# Search over biaxial strain in the (10-10) plane for a target density in Hf3TiN4 (R-3m)

Goal: find the biaxial strain in the (10-10) plane at which Hf3TiN4 (R-3m) has a density of 11.704 g/cm³ within 0.020 g/cm³, using PET-MAD-S 1.6 calculations in UPET 0.3.1. At settings other than 0, +0.8, +1.6 and +2.4 %, no runs can be done.

Starting at +0.8 % yields 11.810 g/cm³. The value so far is too high. Since stretching a crystal usually lowers its density, the next run moves to +1.6 %, which gives 11.696 g/cm³. This falls within the tolerance, so the search for 11.704 g/cm³ ends with two runs. Exactly 11.704 g/cm³ would correspond, by interpolation, to about +1.544 %.